For Si3H (P-3m1), the biaxial strain in the (0001) plane is adjusted until the minimum direct gap comes to 2.27 eV, within 0.03 eV. The minimum direct gap is calculated with TASK in GPAW 26.7.0. The structures used here come from an earlier relaxation with rev-vdW-DF2. Runs are available only at -2, -1, 0, +1 and +2 %.

The search starts at 0 %. The result is 2.13 eV. This is too low. One run does not show which way to go, so a second run is made at +2 %. It gives 1.80 eV. A straight line through the last two results meets the target near −0.8 %. The run at −1 % gives 2.28 eV. The search finished after three runs. The last result is within the tolerance.